The biaxial strain in the (001) plane that gives Mg2SiH2O5 (Imm2) a chosen mean nearest-neighbour distance

The question here is at which biaxial strain in the (001) plane the mean nearest-neighbour distance of Mg2SiH2O5 (Imm2) reaches 1.466 Å, within 0.001 Å. It is answered with MACE-MPA-0+D3(BJ) calculations in MACE. Calculations for this entry are available only at -1, 0, +1 and +2 %.

The opening run is made at 0 % and comes out at 1.469 Å. The value so far is too high, and since stretching a crystal usually moves its atoms apart, the next setting to try is −1 %, which gives 1.466 Å. The value is close enough to the target of 1.466 Å, which ends the search after two runs.